Calculations with PBE in Quantum ESPRESSO 7.5 are performed on one candidate at a time to find which of 13 films with (010) faces has an ionisation energy of 5.0 eV, within 0.1 eV. Values of the band gap are available from earlier calculations for all candidates and are collected in the table below.

| candidate | crystal structure | film | band gap (eV) |
|---|---|---|---|
| K2TaAgS4(010) | Fddd | 13.5 Å | 1.99 |
| Si3Ge(010) | Imm2 | 6.4 Å, H-capped | 0.90 |
| ZnHg2Te3(010) | Imm2 | 13.8 Å | 0.52 |
| AlGaInP3(010) | Imm2 | 8.0 Å | 1.28 |
| Na2ZnGeO4(010) | C2/m | 4.5 Å | 0.87 |
| Y2Cl3(010) | C2/m | 3.8 Å | 0.17 |
| LiBC5(010) | Amm2 | 11.5 Å | 0.28 |
| YSc3Al2In3N9(010) | – | 7 Å, Al at the surface | 0.78 |
| CaMgC4(010) | Cm | 7.4 Å | 2.77 |
| Ti2N2O(010) | Cmc2_1 | 9.1 Å | 1.94 |
| CaV2O6(010) | C2/m | 5.5 Å | 2.78 |
| TiO2(010) | Pnma | 5.7 Å | 3.43 |
| NaLiCl2O8(010) | Amm2 | 6.8 Å | 5.50 |

For films with (010) faces, it is known from earlier results that the ionisation energy is mostly higher where the band gap is larger. This relation served as a guide in the search.

The first crystal examined is CaMgC4(010), and its ionisation energy is 6.0 eV. The result lies above the target. Accordingly, Ti2N2O(010), whose band gap of 1.94 eV is smaller, is calculated next and gives 4.7 eV. A linear estimate from the two most recent results suggests a band gap of roughly 2.13 eV. The closest candidate left is K2TaAgS4(010), at 1.99 eV, which yields 5.0 eV. This crystal is therefore the one that was sought, and the search was concluded after three runs.